### Which of the crystals of space group R-3m that contain arsenic has the desired shear modulus?

The aim was to find, among 8 crystals of space group R-3m that contain arsenic, a crystal whose shear modulus is 49 GPa to within 1 GPa. Each candidate was calculated separately using MACE-MPA-0 in MACE.

The table below gives the formation energy of the candidates, taken from earlier calculations.

| candidate | formation energy (eV/atom) |
|---|---|
| Ga2AsP | -0.0726 |
| MgSiAs2 | -0.1382 |
| In4AsP3 | -0.0065 |
| Al2AsP | -0.2829 |
| BaAu4As2 | -0.3004 |
| In2AsP | -0.0170 |
| CaHfAs2 | -1.1436 |
| Sc2AsSe | -1.5409 |

Earlier results for crystals of space group R-3m that contain arsenic show that those with a higher formation energy mostly have a lower shear modulus, and this is used to guide the choice of candidates.

Starting with MgSiAs2, the result is 39 GPa. That is too low, so the next candidate should have a lower formation energy: BaAu4As2, at -0.3004 eV/atom. It gave 10 GPa. The result for BaAu4As2 moved away from the target, against the rule of thumb, so the formation energy is evidently not all that counts. Since the result is below the target, I chose a crystal with a lower formation energy, namely Sc2AsSe (-1.5409 eV/atom), which gave 51 GPa. Since the result is above the target, I chose a crystal with a higher formation energy, namely CaHfAs2 (-1.1436 eV/atom), which gave 50 GPa. This is the crystal in question, and the search ends after four runs.